Which of 12 crystals of three elements has an elastic constant C44 of 45.38 GPa, within 3.00 GPa? The elastic constant C44 is calculated with PET-OMat-S in UPET, one candidate at a time. Each candidate's mean nearest-neighbour distance, known from earlier calculations, is shown in the table.

```
candidate  structure  mean nearest-neighbour distance (Å)
Al3In2P5         R3m                                 2.41
TaMnAl10        P312                                 2.72
Ge2SnPb        P-4m2                                 2.73
MgGeN2         P-6m2                                 2.05
BaCd2Sb2       P-3m1                                 3.07
Ga2CuPt       P4/mmm                                 2.68
CrFe2Ni         P4mm                                 2.44
Ta2Co9W          R3m                                 2.49
CeIn2As2       P-3m1                                 2.88
Zn5NiCu4      P4/mmm                                 2.57
NiRuMo6         Pm-3                                 2.52
TiWN          I4_1md                                 2.04
```

The choice is guided by earlier results for crystals of three elements: where the mean nearest-neighbour distance is larger, the elastic constant C44 is mostly lower.

A first calculation, for Ge2SnPb, returns 29.90 GPa.

Since the result falls short of the target, Zn5NiCu4 follows, with a smaller mean nearest-neighbour distance of 2.57 Å, and yields 78.23 GPa.

From the last two results, a straight line points to a mean nearest-neighbour distance near 2.68 Å. Running Ga2CuPt, at 2.68 Å, gives 45.04 GPa.

That matches the target of 45.38 GPa, so this is the crystal the search was looking for. Total: three runs.